## Crystals that contain silicon: finding a crystal by its band gap

We have 13 crystals that contain silicon. We want one whose band gap is 2.170 eV, give or take 0.200 eV. Candidates are calculated one by one with HSE03 in the unnamed code. Structural relaxation was done first, with PBE, not with the method used for the values here.

For each candidate we already have the mean atomic mass:

```
candidate        structure  mean atomic mass (u)
TiSi3C4               P3m1                    23
Si7Sn                P-43m                    39
ZrSi3C4               P3m1                    28
ZnSiO3                  Cm                    28
Cr2MoSi6              C222                    41
TiSiO4               F-43m                    23
Zn2Cd2SiGeS8          C2/m                    51
AlCo4SiO8            F-43m                    30
MgZnSi4O10            Amm2                    23
VCoSi         half-Heusler                    46
SiGe3                   Cm                    61
ZnCdSiS4              Imma                    48
ZrSiC2                P3m1                    36
```

For crystals that contain silicon, earlier results link mean atomic mass and band gap. Where the mean atomic mass is higher, the band gap is mostly smaller. That steers the search.

1. Our first choice is VCoSi. The calculation gives 1.319 eV.
2. Too low. The next candidate should have a lower mean atomic mass. We take Si7Sn (39 u), which gives 0.584 eV.
3. So Si7Sn moved us away from the target. The rule of thumb fails here, and the mean atomic mass is not the whole story. The search goes on. A lower mean atomic mass should bring the value up. So we try ZnSiO3, at 28 u. The result is 2.188 eV.

This is the crystal we were looking for.